To determine the biaxial strain in the (001) plane at which TiH2 (I4/mmm) attains a density of 3.822 g/cm³, within 0.004 g/cm³, a series of r2SCAN calculations was carried out in VASP. Only the settings -1.6, -0.8, 0, +0.8 and +1.6 % can be examined, as the runs are restricted to these values.

At +0.8 %, the initial run yields 3.851 g/cm³. It is known that stretching a crystal usually lowers its density. As the result so far was too high, the search continued with +1.6 %, yielding 3.823 g/cm³. That result falls within the tolerance, which brought the search to an end.